Thickness of a film with (110) faces required for a given minimum direct gap of ZnSe (zinc blende)

The aim is to find the thickness of a film with (110) faces at which the minimum direct gap of ZnSe (zinc blende) reaches 1.91 eV, within 0.01 eV. This is determined with PBE calculations in GPAW. Runs are available at 6, 8, 10 and 12 Å and at no intermediate or further settings.

At 10 Å, the first calculation gives 1.73 eV. Too low a value was obtained. With only one run the direction is unknown, so a second one is done at 12 Å. It gives 1.65 eV. The wrong direction was chosen in the last step, so the next setting is 8 Å. It gives 1.85 eV. Continuing in the same direction to 6 Å gives 1.91 eV, as the previous step was too short. This is within the tolerance, so the search ends after four runs.

For reference, the runs described above are collected in the table below in the order in which they were made.

```
thickness (Å),minimum direct gap (eV)
10,1.73
12,1.65
8,1.85
6,1.91
```